Using PET-MAD-S 1.6 in UPET, I searched for the biaxial strain in the (001) plane at which NaAgO (half-Heusler) has a density of 5.46 g/cm³, within 0.02 g/cm³. I can only run the calculation at the following settings: -2, -1, 0, +1 and +2 %.

I started at +2 %, which gives 5.39 g/cm³. The current value is too low. From physics, stretching a crystal usually lowers its density. The next setting is therefore +1 %, and there the value is 5.47 g/cm³. The result meets the target of 5.46 g/cm³ within the tolerance, so the search ends after two runs.